**Finding the strain along [110] under uniaxial stress that gives Si (I4_1/amd) the wanted Fermi velocity**

This entry tracks the search for the strain along [110] under uniaxial stress that brings the Fermi velocity of Si (I4_1/amd) to 12.77 ×10⁵ m/s, within 0.01 ×10⁵ m/s, using PBEsol calculations in Quantum ESPRESSO. The available runs cover -2.4, -1.2, 0, +1.2 and +2.4 %, and nothing in between or beyond.

Starting at 0 %, we get 12.64 ×10⁵ m/s. Too low so far. To see which way the value moves, we add a run at -2.4 %, which gives 12.57 ×10⁵ m/s.

The last step went the wrong way, so the next run is on the other side, at +1.2 %. It gives 12.73 ×10⁵ m/s. A straight line through the last two runs reaches the target at about +2.1 %. The nearest available setting is +2.4 %, which gives 12.77 ×10⁵ m/s. This lands within the tolerance around the target of 12.77 ×10⁵ m/s, so no further runs are needed.